The lattice parameter a of Al2O3 (R-3c) as a function of share of Al replaced by Ga

I sought the share of Al replaced by Ga at which the lattice parameter a of Al2O3 (R-3c) comes to 4.77 Å with a tolerance of 0.01 Å, running PBEsol calculations in VASP 6.6.1 at several settings. The available data are limited to the settings 0, 25, 50, 75 and 100 %.

At 25 %, the starting point, the result is 4.83 Å. As the value is too high and its dependence on the setting is not yet known, I made a second run at 50 %. It gives 4.89 Å. Since the last change took the value further from the target, I went to the opposite side, to 0 %, where the result is 4.77 Å. That is close enough to 4.77 Å, and the search is complete.

For reference, I collect every run from this section in the following table, in the order in which they were carried out.

```
share replaced (%)  a (Å)
25                   4.83
50                   4.89
0                    4.77
```